Among 10 crystals of space group P3m1, a crystal with an effective hole mass of 0.378 mₑ, within 0.030 mₑ, was sought. Candidates were calculated one after another with PBE in GPAW 26.7.0.

The table below lists the minimum direct gap of the candidates, as obtained in earlier calculations.

| candidate | minimum direct gap (eV) |
|---|---|
| ZnCdSe2 | 0.642 |
| Ga3As2P | 0.479 |
| Pb2SbBr | 0.673 |
| CdS | 1.050 |
| Cs3BiSbCl9 | 2.855 |
| MgZnBeTe3 | 1.744 |
| Zn3HgSe2S2 | 0.675 |
| Sc3AlIn2N6 | 1.533 |
| ZnPbSe2 | 1.326 |
| Mg6TeSe2S3 | 1.405 |

Among crystals of space group P3m1, earlier results had shown that a larger minimum direct gap was mostly accompanied by a larger effective hole mass. I used this to choose the next candidate.

First, Mg6TeSe2S3 was calculated, with a result of 0.488 mₑ. As the result lay above the target, ZnPbSe2 was taken next for its smaller minimum direct gap of 1.326 eV, and it gave 0.484 mₑ. The value exceeded the target, and CdS, whose minimum direct gap of 1.050 eV was smaller, was calculated next. It gave 0.300 mₑ. No candidate was found to meet the requirement. From the computed values and the search rule, the minimum direct gap of the wanted crystal was expected to lie between 1.050 eV and 1.326 eV. None of the candidates not yet calculated fell there. The best result remained 0.300 mₑ, obtained for CdS, after three runs in total.